## Finding the share of Si replaced by Ge that gives Si2N2O (Cmc2_1) a chosen Young's modulus

For Si2N2O (Cmc2_1), which share of Si replaced by Ge gives a Young's modulus of 160.87 GPa? Within 4.00 GPa is close enough. Calculations with PBE in the unnamed code will tell. Bear in mind that the runs are limited to 0, 25, 50, 75 and 100 %.

A first calculation at 25 % gives 203.40 GPa. The value is above the target. To find out which way to move, we add a run at 0 %. This gives 227.54 GPa. A linear estimate from the last two points puts the target near 69 %. We run at 75 %, the closest setting on offer, and get 161.13 GPa. The result falls within the tolerance. No further runs are needed.